**Matching a Drude plasma energy specification within crystals of space group P4/mmm**

This memo reports a search among 9 crystals of space group P4/mmm for one with a Drude plasma energy of 8.10 eV, to within 0.09 eV. Candidates are calculated one after another with AM05 using VASP. From earlier calculations, the volume per atom of each candidate is:

| candidate | volume per atom (Å³) |
|---|---|
| NbRh | 15.249 |
| AlNi | 11.721 |
| AuPd | 15.623 |
| NiCu | 10.770 |
| AgAu | 16.713 |
| ZnNi | 11.480 |
| Al2NiRu | 12.518 |
| CuAu | 14.162 |
| NiRu | 11.805 |

Earlier results for crystals of space group P4/mmm show that those with a larger volume per atom mostly have a higher Drude plasma energy. This guides the choice of candidates.

First up is ZnNi, at 6.38 eV. The value is below target. A larger volume per atom should help, so CuAu (volume per atom 14.162 Å³) was run next and gives 8.05 eV. That matches the target of 8.10 eV, and the search ends after two runs.